Determination of the pressure at which SiO2 (rutile) attains a specified minimum direct gap

For SiO2 (rutile), runs with r2SCAN in VASP were used to locate the pressure that gives a minimum direct gap of 6.51 eV ± 0.02 eV. Calculations are available only at the following settings: 0, 2, 4 and 8 GPa.

At 8 GPa, the initial calculation yields 6.91 eV. A value that is too high at the outermost setting leaves only one direction open. This was the outcome of the first run, and the search continued with 4 GPa, which gave 6.71 eV. From the last two points, a linear estimate puts the target at roughly 0.0 GPa. The nearest setting is 0 GPa, where the result is 6.50 eV. The result is close enough to 6.51 eV, so no further runs are needed. The search took three runs.